The question is which of 15 crystals that contain silver has a Debye temperature of 106 K, to within 8 K. The Debye temperature is calculated for one candidate at a time with SevenNet 0.13.0 at the SevenNet-l3i5 level. The table below lists the mean nearest-neighbour distance of each candidate, taken from calculations carried out previously.

```
candidate	mean nearest-neighbour distance (Å)
AlGaAg2S4 (I-4)	2.3584
Cu4AgAu3Sn4 (Amm2)	2.7113
AlAgTe2 (R-3m)	2.8966
InCu2Ag (Pm)	2.6864
Zr4Ti4CdAg3 (I4mm)	2.9000
Cs3K2AgSb2 (R-3m)	3.3962
MgAg (CsCl type)	2.8888
Cu3Ag2 (R-3m)	2.6136
CuAgHgI4 (P222)	2.7043
CuAgIrRu (P4mm)	2.6795
Ta8Ag2O21 (C2/m)	2.0012
AlCuAgPt (Pmmm)	2.6433
CoCu2Ag (R3m)	2.5649
La2YAg3O6 (C2/m)	2.1508
Al3Co2Ag2 (Cm)	2.4627
```

Earlier results for crystals that contain silver show that those with a larger mean nearest-neighbour distance mostly have a lower Debye temperature, and this guides the choice of candidate. First in line is Ta8Ag2O21, with a calculated Debye temperature of 396 K. The value lies above the target, and Cs3K2AgSb2, whose mean nearest-neighbour distance of 3.3962 Å is larger, is tried next. The result is 110 K. The result agrees with the target of 106 K to within the tolerance, so this crystal is the one required.